For GaIn3Se3S (single layer), the biaxial strain in its plane is varied until the minimum direct gap comes to 2.67 eV, within 0.01 eV. The calculations use HSE06@PBE in GPAW 26.7.0. The crystal structures had been relaxed beforehand with PBEsol. The available settings are -1.5, -0.75, 0, +0.75 and +1.5 %, and runs at any other setting are not possible.

Run 1, at +0.75 %: 2.44 eV. Too low. To find the direction, a second run follows at 0 %, giving 2.60 eV. The last step went in the right direction but not far enough. The next run, at -0.75 %, goes further and gives 2.67 eV. This matches the target within tolerance. Three runs in total.